Finding the biaxial strain in the (100) plane that gives Ge6SnPb (Pm) a chosen density

For Ge6SnPb (Pm), I searched for the biaxial strain in the (100) plane that gives a density of 5.95 g/cm³ within 0.01 g/cm³, using calculations with MACE-MPA-0 in MACE 0.3.16. I could only run the calculations at -2, -1, 0, +1 and +2 %.

For a starting point I chose +2 %. This gave 5.73 g/cm³. The value so far was too low. Since stretching a crystal usually lowers its density, I moved to 0 %, which gave 5.88 g/cm³.

Using the last two runs for a linear estimate, I expected the target at roughly -0.9 %. At -1 %, the closest setting I had, the result was 5.95 g/cm³. Because this result is within the tolerance of the target, I did not need any further runs.